We want to know at what biaxial strain in the (001) plane the volume per atom of MgGa2O4 (spinel) comes to 11.091 Å³, give or take 0.010 Å³. To find out, we run GFN1-xTB in tblite 0.8.0. Calculations are limited to this set: -2, -1, 0, +1 and +2 %.

The first setting is 0 %, which gives 11.029 Å³.

A value that is too low has to be corrected, and because stretching a crystal usually gives it more volume, the correction means going to +1 %. That run gives 11.089 Å³. The result lies within the tolerance, which completes the search.